The question is at which biaxial strain in the (0001) plane the strain normal to the plane of GaIn3Se3S (P3m1) reaches -0.5 %, within 0.1 %. I answered it with calculations using SevenNet-l3i5+D3(BJ) in SevenNet. Keep in mind that calculations could only be done for -1.5, -0.75, +0.75 and +1.5 %.

Starting at -1.5 %, the result is 1.0 %.

Here the physics helps: a crystal that is stretched in a plane usually gets thinner across it. With the current value too high, the search moves to -0.75 %, giving 0.5 %.

The last two results, joined by a straight line, hit the target at roughly +0.75 %. So next is +0.75 %, giving -0.5 %.

With that, the target is met within tolerance and no further runs are needed.

The full list of runs, kept in the order they were carried out, is below.

| strain (%) | normal strain (%) |
|---|---|
| -1.5 | 1.0 |
| -0.75 | 0.5 |
| 0.75 | -0.5 |